The mean nearest-neighbour distance of SiC (R-3m) is to be brought to 1.722 Å, within 0.002 Å, by adjusting the thickness of a film with (11-20) faces. Each setting is calculated with non-SCC DFTB using DFTB+ 25.1. Calculations are available only at the following settings: 4.6, 6.1, 7.7 and 9.2 Å.

The search begins at 7.7 Å, which gives 1.725 Å. Too high so far. To find out which way to move, a second run is made at 6.1 Å, and it yields 1.721 Å. As this falls within the tolerance, the search is complete.